### Finding the biaxial strain in the (001) plane that gives SnO2 (rutile) a desired elastic constant C13

We next determine the biaxial strain in the (001) plane that gives SnO2 (rutile) an elastic constant C13 of 156 GPa, within 1 GPa, through a series of PBEsol calculations in Quantum ESPRESSO 7.5. Runs are available at -1.5, -1, -0.5 and 0 % and at no other settings.

A first run at 0 % returns 144 GPa.

Because the first run was already at a limit of the range and came out too low, the remaining choices all fall on one side. -1 % was next in line and produced 156 GPa. The result falls within the tolerance, so this setting is the one we keep.